**Share of S replaced by Se as a control on the density of Sc4S3O3 (R32)**

Which share of S replaced by Se gives Sc4S3O3 (R32) a density of 3.7 g/cm³, within 0.1 g/cm³? We answer this with PBE calculations in SIESTA 5.4.2. We treat the settings as a discrete list: 0, 33.3, 66.7 and 100 %. A run at any value outside this list is not possible.

We begin at 66.7 %, which gives 4.1 g/cm³.
Too high. With only one run we lack a direction, so we calculate at 0 % and find 3.3 g/cm³.
A linear estimate from the last two runs points to about 33 %. We run at 33.3 %, the closest setting we have, and get 3.7 g/cm³.
That value lies close enough to the target, 3.7 g/cm³, and we stop after three runs.